Search for the thickness of a film with (101) faces that gives BaSrH4 (P4/mmm) a target ionisation energy

Target: an ionisation energy of 4.00 eV for BaSrH4 (P4/mmm), within 0.02 eV, reached by adjusting the thickness of a film with (101) faces. Each run is a PBEsol calculation in Quantum ESPRESSO. Relaxation of the structures was done earlier, with PBE, a different method. Runs can be performed at the following settings only: 3.5, 7.1, 10.6 and 14.1 Å.

At 7.1 Å, the first result is 4.19 eV.

The result exceeds the target. To learn the direction, a second run is made at 10.6 Å. It gives 4.06 eV.

The direction was right, the step too short. The next run, at 14.1 Å, gives 4.00 eV.

The target is reached within the tolerance, and the search is stopped.

A summary of every run is given below, in the order of execution.

```json
[
  {"thickness (Å)": 7.1, "ionisation energy (eV)": 4.19},
  {"thickness (Å)": 10.6, "ionisation energy (eV)": 4.06},
  {"thickness (Å)": 14.1, "ionisation energy (eV)": 4.00}
]
```